Using GPAW with PBE, we search for the strain along the line at right angles to a shortest lattice vector under uniaxial stress at which the band gap of CaCdCl4 (single layer) equals 4.082 eV to within 0.004 eV. The settings open to us are limited to -3, -1.5, 0, +1.5 and +3 %, so only these can be considered.

We begin at -1.5 %, which gives 4.073 eV.
Since the result is too low and one run does not show which way to move, a second run follows at -3 %. It yields 4.084 eV.
Since this falls within the tolerance, the search ends after two runs.
By interpolation between the runs, the exact value 4.082 eV corresponds to about -2.73 %.